**Which of the crystals that contain mercury has the wanted formation energy**

The task is to find a crystal with a formation energy of 0.2422 eV/atom, within 0.0300 eV/atom, among 13 crystals that contain mercury. Each candidate is calculated separately with PBE+D3(BJ) in GPAW. The mean atomic mass of every candidate is already known. The table lists it.

```
candidate,mean atomic mass (u)
HgPbSe2 (P-6m2),141.4
HgPbTeSe (R3m),153.6
CaHg2As2 (I4/mmm),118.2
GaHgS2 (P-6m2),83.6
MgHg2Te3 (P3m1),134.7
MgHgTe10 (C2/m),125.1
CdHgAsCl (P3m1),105.8
MgHgS10 (C2/m),45.5
Hg6Si2O7 (C2/m),91.4
Hg6BiP (P-6m2),180.4
ZnHgI4 (P-4m2),128.9
GaHgTe2 (P-6m2),131.4
ZnHgS2 (P3m1),82.5
```

Earlier results for crystals that contain mercury show that those with a higher mean atomic mass mostly have a higher formation energy. This trend guides the choice of the next candidate. For MgHg2Te3, the first candidate, the calculation yields -0.3379 eV/atom. The next candidate, HgPbTeSe, has a higher mean atomic mass of 153.6 u, since the last result was too low. It gives -0.0968 eV/atom. By a linear estimate from the last two results, the target corresponds to a mean atomic mass near 180.2 u. The closest remaining candidate is Hg6BiP (180.4 u), which yields 0.2489 eV/atom. With this result the target is met within the tolerance. This crystal is the answer, and the search took three runs.